Tuning the lattice parameter a of Zr2SiGeO8 (Pmm2) by pressure

The pressure is sought at which the lattice parameter a of Zr2SiGeO8 (Pmm2) comes to 3.204 Å, within 0.001 Å. The lattice parameter a is calculated with PBE+D3(BJ) in VASP 6.6.1. Given: calculations can be carried out at 0, 0.5, 1 and 2 GPa and at no intermediate or further setting.

Run 1 (0 GPa): 3.197 Å. The starting setting was at one end of the range, and it fell short. Hence only settings on the opposite side are left, and 0.5 GPa is tried next, giving 3.204 Å. This is within the tolerance, and the search ends.